### Finding the biaxial strain in the (110) plane that gives BiTe (rock salt) a chosen mean nearest-neighbour distance

This part searches for a value of the biaxial strain in the (110) plane that brings the mean nearest-neighbour distance of BiTe (rock salt) to 3.248 Å. Results within 0.001 Å count as a match. The method is PBE, and the program is the unnamed code. The set of possible settings is 0, +0.5, +1 and +1.5 %, and no others can be run.

The first calculation is at 0 %. The result is 3.253 Å.

A value above the target at the end of the range leaves only one direction open. The run with +1 % comes next and gives 3.245 Å.

A straight line through the last two runs reaches the target at about +0.62 %. The nearest available setting is +0.5 %. It gives 3.248 Å.

The target of 3.248 Å is met within the tolerance. The search took three runs.

Here are all the runs in the order they were carried out.

| strain (%) | mean nearest-neighbour distance (Å) |
|---|---|
| 0 | 3.253 |
| 1 | 3.245 |
| 0.5 | 3.248 |